Searching among crystals that contain bismuth for a target density

To find a crystal with a density of 5.3 g/cm³, within 0.2 g/cm³, among 9 crystals that contain bismuth, the candidates are calculated successively with N12 in VASP.

The table below gives the mean atomic mass of every candidate, which is known in advance.

```
candidate    structure  mean atomic mass (u)
Ga2In2Bi3As       Pmm2                 133.9
Al3BiAs2          Imm2                  73.3
Bi3As5Te6           Pm                 126.2
Sr2ZnBiP        P2_1/m                  96.1
MgGeBi2          I-42d                 128.7
In6Bi2Sb3P          Cm                 125.3
Bi2SeO2         I4/mmm                 105.8
SrMnBi2         I4/mmm                 140.1
PtBi2             Pa-3                 204.3
```

In earlier results for crystals that contain bismuth, the mean atomic mass and the density mostly rise together, those with a higher mean atomic mass having a higher density. This serves as a guide to the choice.

1. The first calculation, for Bi3As5Te6, gives a density of 7.2 g/cm³.
2. Being too high, this value points to a crystal with a lower mean atomic mass. Sr2ZnBiP, with 96.1 u, is calculated next and gives 5.3 g/cm³.

This crystal thus satisfies the criterion, and the search ends here.